**Matching a required density of H2C4SN (P2_1/c) through the pressure**

The question was at which pressure H2C4SN (P2_1/c) would have a density of 2.07 g/cm³, to within 0.02 g/cm³. Calculations with r2SCAN+rVV10 in VASP were used to answer it. The only settings at which runs could be carried out were 0, 2, 4 and 6 GPa.

The first setting tried was 0 GPa, and the result was 1.77 g/cm³. At this point the value was too low. From physics, pressure raises the density. Following this, 2 GPa was run next and gave 1.95 g/cm³.

The last two runs, joined by a straight line, pointed to about 3.3 GPa. Since the nearest available setting was 4 GPa, the run was made there. It gave 2.06 g/cm³. This result was close enough to the target of 2.07 g/cm³, and the search was stopped after three runs.